Question: which share of Ir replaced by Cu brings the Young's modulus of Ir (fcc) to 160.4 GPa, within 9.0 GPa? We use PBEsol calculations in VASP 6.6.1 to find out. Only the settings 0, 25, 50, 75 and 100 % can be used for the runs.

The search starts at 50 %, with a result of 224.9 GPa. The result is above the target. To find the direction, we run at 25 %. This gives 337.3 GPa. From the last two runs, a straight line points to about 64 %. We use 75 %, the nearest available setting. The result is 180.2 GPa. That was the right direction, but we are not there yet. Next we run at 100 %. It gives 158.5 GPa. We are close enough to 160.4 GPa now, so we stop. In total we made four runs.